Which of 8 crystals with the cubic perovskite structure has an elastic constant C11 of 266.12 GPa, within 5.00 GPa? We answer this by calculating candidates one by one with SevenNet-0 in SevenNet. We begin from the formation energy of each candidate, known from earlier calculations and shown in the table below.

| candidate | formation energy (eV/atom) |
|---|---|
| SrTiO3 | −3.18 |
| RuPbO3 | −0.93 |
| SrPbO3 | −1.64 |
| CsTlBr3 | −1.24 |
| BaTiO3 | −3.13 |
| AlInO3 | −1.89 |
| ScInO3 | −1.82 |
| CaTiO3 | −3.12 |

Earlier results help here. Among crystals with the cubic perovskite structure, those whose formation energy is higher mostly have an elastic constant C11 that is lower, and this guides the choice. We begin with SrPbO3, which gives 219.58 GPa. Being below the target, this points to a lower formation energy, so we try AlInO3 at −1.89 eV/atom. It yields 268.36 GPa. This crystal is the one we were looking for, found after two runs.